# Search over pressure for a specified density of AlCuPtRh (F-43m)

We require the pressure that brings the density of AlCuPtRh (F-43m) to 11.30 g/cm³ (tolerance 0.03 g/cm³). Runs were made with CP2K at the PBE level. Runs are limited to 0, 3, 6 and 9 GPa, and no intermediate settings are available.

A first calculation at 3 GPa yields 11.47 g/cm³. The value so far is too high. Since pressure raises the density, the next setting is 0 GPa, on the side this indicates. It gives 11.29 g/cm³. That is close enough to the target, and the search stops at this point. Interpolated between runs, the setting for exactly 11.30 g/cm³ is approximately 0.17 GPa.